## Selecting among crystals that contain scandium by transverse speed of sound

Which of 9 crystals that contain scandium has a transverse speed of sound of 3.30 km/s, within 0.04 km/s? We answer this by calculating the transverse speed of sound of one candidate after another with MACE-MPA-0 in MACE. Earlier calculations give the volume per atom for every candidate, as listed in the following table.

```
candidate	structure	volume per atom (Å³)
Sc3BiO6	R-3	13.117
ScBO3	Pmmn	10.802
ScHf2NbO8	Cmm2	12.530
Sc2AlGaO6	P-6m2	10.991
YSc2Ga2N5	R-3m	11.349
Sc2AlGa	Cmmm	19.153
Sc2AlInO6	R3	11.360
Y3ScGaInN6	Cm	13.137
ScSb	rock salt	25.563
```

Among crystals that contain scandium, a larger volume per atom mostly goes with a lower transverse speed of sound, according to earlier results. The search uses this trend. The calculation begins with Sc2AlInO6 and yields 4.15 km/s. Since the result exceeds the target, the next candidate has a larger volume per atom. This is Sc2AlGa (19.153 Å³), which gives 3.32 km/s. This crystal meets the target, and no further candidates are examined.